A target band gap among crystals that contain barium

Which of the 14 crystals that contain barium has a band gap of 0.690 eV, within 0.100 eV, is found by calculating candidates in turn with PBE in VASP. The table gives the formation energy of the candidates, taken from earlier calculations.

| candidate | formation energy (eV/atom) |
|---|---|
| Ba2SrTi2SnO9 (Cmmm) | -2.81 |
| Ba3HfTi2O9 (Amm2) | -3.21 |
| BaZrAl4Si3Ge (Pm) | -0.20 |
| Ba2NaLiBi2 (P-62m) | -0.79 |
| Ba3SrBiSb (Pmmm) | -0.83 |
| BaPbSeS (R3m) | -1.29 |
| Ba3BiAs (P6_3/mmc) | -0.83 |
| BaPd2SbP (P4mm) | -0.73 |
| BaTiS3 (P6_3/mmc) | -1.66 |
| BaNb2O6 (P-31m) | -2.90 |
| BaPbF4 (R-3m) | -3.13 |
| Ba2NbBiO6 (Amm2) | -2.41 |
| Ba3CdP2O (P4/mmm) | -1.24 |
| Ba2Si3C (R32) | 0.01 |

For crystals that contain barium, earlier results indicate that the band gap is mostly smaller where the formation energy is higher. The choice of candidates follows this trend.

The search begins with Ba2Si3C, which gives 0.000 eV. The value is below the target. The next candidate, BaPd2SbP, has a lower formation energy of -0.73 eV/atom and yields 0.000 eV. Too low. Next is a crystal with a lower formation energy, namely Ba3CdP2O (-1.24 eV/atom), which gives 0.625 eV. This crystal meets the target 0.690 eV within the tolerance, so it is the one sought. The search ends after three runs.